For WMo3S8 (Pmm2), the biaxial strain in the (010) plane is sought that yields a density of 5.72 g/cm³, with a tolerance of 0.01 g/cm³. Answers are obtained from PET-MAD-S 1.6+D3(BJ) calculations carried out with UPET. Runs could be performed exclusively at -0.75, 0, +0.75 and +1.5 %, and no intermediate settings were considered.

We begin at 0 %, which gives 5.64 g/cm³. The value obtained so far is too low. Since stretching a crystal usually lowers its density, the next run used −0.75 %, which gave 5.72 g/cm³. This falls within the tolerance, and the search is accordingly concluded.